### Finding the strain along [11-20] under uniaxial stress that gives ZnCd2HgS4 (P3m1) a set volume per atom

We calculate the volume per atom of ZnCd2HgS4 (P3m1) with SevenNet-l3i5 in SevenNet 0.13.0 at several values of the strain along [11-20] under uniaxial stress until it equals 24.758 Å³ within 0.010 Å³. The search is restricted to the settings -3, -2, -1 and 0 %.

A first run at 0 % yields 24.918 Å³.

The value is too high. Since stretching a crystal usually gives it more volume, the next setting is −2 %, which gives 24.761 Å³. The result is close enough to 24.758 Å³, so the search is complete after two runs.